### Solving for the share of Ga replaced by Al at which HfZn3Ga3 (R-3m) reaches a target lattice parameter a

The share of Ga replaced by Al is varied for HfZn3Ga3 (R-3m). The aim is a lattice parameter a of 5.5469 Å, with a tolerance of 0.0070 Å. The unnamed code computes each run with r2SCAN+SOC. Only the following settings can be computed: 0, 33.3, 66.7 and 100 %.

At 33.3 %, the first run yields 5.5251 Å. This is too low. One run does not show which way to go. A second run at 66.7 % gives 5.5320 Å. The last step went the right way but not far enough. So the next run is at 100 %, further on. It gives 5.5683 Å. No available setting meets the target of 5.5469 Å. It falls between the results for 66.7 % and 100 %. These two settings are neighbours. Neither is close enough. The nearer one is 66.7 % at 5.5320 Å. Linear interpolation puts the target near 80 %.

The table lists every run described above, in the order in which it was made.

```
share replaced (%),a (Å)
33.3,5.5251
66.7,5.5320
100,5.5683
```